The density of W4Te7Se (P3m1) as a function of biaxial strain in the (0001) plane

The aim was to find the biaxial strain in the (0001) plane at which W4Te7Se (P3m1) has a density of 9.73 g/cm³, to within 0.03 g/cm³, using rev-vdW-DF2 calculations in VASP. Calculations are available only at -2, -1, 0, +1 and +2 %, so the answer is limited to these settings.

At -2 %, the starting point, the result is 9.82 g/cm³.

The value so far is too high, and since stretching a crystal usually lowers its density, the next run moved to 0 %, which gave 9.52 g/cm³.

From a straight line through the two latest points, the target should lie at about -1.4 %. The closest setting, -1 %, gives 9.67 g/cm³.

No setting meets the tolerance. The target of 9.73 g/cm³ lies between the results at the neighbouring settings -2 % and -1 %, but neither is close enough. The nearest is -1 %, with 9.67 g/cm³, and a straight line between the two results reaches the target at about -1.4 %.